We ask at which share of Sn replaced by Pb the formation energy of SiGeSn (Cm) reaches 0.0973 eV/atom, within 0.0100 eV/atom. PBEsol calculations in GPAW 26.7.0 answer this. Calculations are available only at 0, 25, 50, 75 and 100 %.

At 25 %, the result is 0.1278 eV/atom. This is too high. One run does not show which way to go. A second run at 75 % gives 0.2205 eV/atom.

A linear estimate from the last two runs gives about 9 %. We run at 0 %, the closest setting, and obtain 0.0776 eV/atom. No setting meets the tolerance. The target of 0.0973 eV/atom lies between the results for 0 % and 25 %, two neighbouring settings. The closer one is 0 %, with 0.0776 eV/atom. A straight line between the two results reaches the target near 10 %.